**On the biaxial strain in the (0001) plane required for a given volume per atom of Li8HfO6 (R-3)**

At what biaxial strain in the (0001) plane does the volume per atom of Li8HfO6 (R-3) reach 8.898 Å³, to within 0.020 Å³? This question is addressed here by calculations with PBEsol in VASP 6.6.1. The set of settings at which calculations were possible is limited to 0, +1.2, +2.4 and +3.6 %.

A first run is made at 0 %, giving 8.737 Å³.

At this stage the result is too low. It is known that stretching a crystal usually gives it more volume, and the search therefore moves to +2.4 %. This setting gives 9.031 Å³.

A linear estimate from the last two runs places the target near +1.3 %. The closest setting that can be used is +1.2 %, and there the value is 8.884 Å³.

With this result inside the tolerance, the search is complete after three runs.